### Finding the isotropic strain that gives CdSe (wurtzite) a chosen band gap

The question: at which isotropic strain does the band gap of CdSe (wurtzite) reach 0.59 eV, within 0.01 eV? Calculations with PBE in the unnamed code answer it. Runs are available only at -2.1, -1.01, -0.65, 0 and +2.78 %.

The first run, at 0 %, gives 0.54 eV.

The value lies below the target. One point does not fix the direction. So we try -1.01 % next, which gives 0.61 eV.

A linear estimate from the last two runs points to about -0.72 %. The closest setting we can use is -0.65 %. The result there is 0.59 eV.

This falls within the tolerance. No further runs are needed.